Target: a maximum zone-centre phonon frequency without LO shift of 610.49 cm⁻¹, within 20.00 cm⁻¹. The candidates are 13 crystals of three elements. Their maximum zone-centre phonon frequency without LO shift is calculated one by one with r2SCAN in the unnamed code.

The mean nearest-neighbour distance of every candidate is known from earlier calculations. It is listed below.

```
candidate	structure	mean nearest-neighbour distance (Å)
HfGeS4	I4_1/a	2.31
TiNbN2	P-3m1	2.15
ZrTi4N5	I4/m	2.09
TiSnO3	P2_1/m	1.89
ZnSiO3	C2/m	1.76
Cs2SiF6	Fm-3m	2.03
SrCaO2	R-3m	2.47
ZnSiO3	R-3	1.81
Ga2In3P5	Imm2	2.42
CdCN2	R-3m	1.51
Ga3As2P	Imm2	2.39
AgPdSn2	P-3m1	2.75
TiNbC2	I4_1/amd	2.18
```

Earlier results cover crystals of three elements. In them, a lower maximum zone-centre phonon frequency without LO shift usually accompanies a larger mean nearest-neighbour distance. That trend guides which candidate comes next. CdCN2 is calculated first. Its maximum zone-centre phonon frequency without LO shift is 2041.77 cm⁻¹. This lies above the target. The search moves to a larger mean nearest-neighbour distance. The candidate is SrCaO2 (2.47 Å), and it gives 456.87 cm⁻¹. Linear estimate: the target lies at a mean nearest-neighbour distance of about 2.38 Å. Among those left, Ga3As2P is closest, with 2.39 Å. It gives 359.36 cm⁻¹. The value for Ga3As2P lies further off than before. Other things besides the mean nearest-neighbour distance matter. The search proceeds. As the value falls short of the target, a candidate with a smaller mean nearest-neighbour distance is chosen, namely TiNbN2 (2.15 Å), which yields 687.16 cm⁻¹. The last two results define a straight line. It reaches the target at a mean nearest-neighbour distance of roughly 2.21 Å. TiNbC2, at 2.18 Å, is the nearest remaining crystal. It yields 627.44 cm⁻¹. This crystal is the one sought. The search ends.